The aim is to find, among 14 crystals of space group P-3m1, a crystal whose volume per atom is 20.515 Å³ within 0.200 Å³. Each candidate is calculated in turn with PBE+D3(BJ) in GPAW 26.7.0. The known mean atomic masses of the candidates are listed below.

| candidate | mean atomic mass (u) |
|---|---|
| W2Se3S | 106.11 |
| TaSnS4 | 71.32 |
| CdAg2GeO4 | 58.10 |
| HfPtSe2S2 | 99.27 |
| Pt3SnS8 | 80.04 |
| Ti3TaS8 | 48.42 |
| TaPBr | 97.28 |
| AlB2As3 | 45.56 |
| WTeS | 114.50 |
| Ta2ZnS4 | 79.36 |
| Hf3V2S10 | 63.86 |
| Ti2TaSe2S4 | 62.54 |
| Ti2Se3S | 60.78 |
| Hf2VSnSe8 | 96.53 |

Earlier results for crystals of space group P-3m1 show that those with a higher mean atomic mass mostly have a larger volume per atom, and this guides the choice. Calculated first, AlB2As3 gives a volume per atom of 16.108 Å³. That is too low, so a crystal with a higher mean atomic mass comes next: Ta2ZnS4, with 79.36 u. It gives 16.840 Å³. The result is too low. Next is WTeS, whose mean atomic mass is higher at 114.50 u, and it gives 20.562 Å³. This crystal meets the target within the tolerance, which ends the search.